## Finding the biaxial strain in the (001) plane that gives ZnNi3C (Pm-3m) a chosen volume per atom

At which biaxial strain in the (001) plane does the volume per atom of ZnNi3C (Pm-3m) come to 10.605 Å³, within 0.020 Å³? We determine this with PBEsol in VASP. The available settings are 0, +1, +2 and +3 %, and no others.

A first calculation at 0 % gives 10.314 Å³. The value so far is too low. Since stretching a crystal usually gives it more volume, the next run moves to +1 %, which gives 10.453 Å³. Drawing a straight line through the last two results, we expect the target at about +2.1 %. The nearest setting, +2 %, yields 10.597 Å³. This lies within the tolerance of the target, so the search ends.